**Target Poisson's ratio for GaSb (zinc blende) through adjustment of the pressure**

For GaSb (zinc blende), we search for the pressure that brings the Poisson's ratio to 0.2966 within 0.0020. Each run is a PBEsol calculation in VASP. Only the settings 0, 1, 2, 3 and 4 GPa can be computed, and the search is restricted to these values.

A first run at 0 GPa yields 0.2522. Since the first run, at the very edge of the range, fell short of the target, the search could only move one way. The run at 2 GPa followed and returned 0.2738. A linear estimate from the last two runs puts the target near 4.1 GPa. We run at 4 GPa, the closest setting available, and get 0.2974. That is close enough to the target of 0.2966, and the search stops after three runs.